We now ask at which biaxial strain in the (001) plane the density of PbO2 (Pa-3) reaches 10.31 g/cm³, to within 0.01 g/cm³, and we answer this with calculations using r2SCAN in VASP. The only settings at which we can run the calculation are -1, -0.5, 0, +0.5 and +1 %.

The search opens with a run at 0 %, which gives 10.22 g/cm³.

So far the result is too low. Physics tells us that stretching a crystal usually lowers its density, and following that hint we move to −1 %, where the value comes out at 10.31 g/cm³.

Since this is within the tolerance of the target, the search ends at this point.